Which of 12 films with (0001) faces has a work function of 3.883 eV, within 0.080 eV? The work function is calculated with LDA in GPAW, one candidate at a time.

Values of mean nearest-neighbour distance, known from earlier calculations, are as follows for each candidate.

| candidate | crystal structure | film | mean nearest-neighbour distance (Å) |
|---|---|---|---|
| Li(0001) | – | 15 Å, Li at the surface | 2.943 |
| LiAg(0001) | – | 10 Å, Ag at the surface | 2.625 |
| BaPb3(0001) | R-3m | 22.6 Å | 3.319 |
| Ni(0001) | – | 8 Å, Ni at the surface | 2.408 |
| KMo3S3(0001) | P6_3/m | 6.6 Å | 2.504 |
| Mn3Ga(0001) | P6_3/mmc | 6.1 Å | 2.354 |
| LiSc(0001) | – | 10 Å, Sc at the surface | 3.053 |
| MoSi2(0001) | P6_222 | 13.1 Å | 2.485 |
| Li2Mg(0001) | – | 15 Å, Mg at the surface | 3.009 |
| NiPd(0001) | – | 8 Å, Pd at the surface | 2.410 |
| Te(0001) | P3_121 | 8.0 Å | 2.948 |
| TaNbSi4(0001) | – | 9 Å, Ta at the surface | 2.561 |

For films with (0001) faces, earlier results suggest that a larger mean nearest-neighbour distance usually comes with a smaller work function, so the choice follows that trend.

The calculation for BaPb3(0001), the first candidate, gives a work function of 3.417 eV. Since the value falls short of the target, we turn to a crystal with a smaller mean nearest-neighbour distance, LiSc(0001) (3.053 Å). Its result is 3.857 eV. Since this value is within the tolerance of the target, the crystal is the one sought, found after two runs.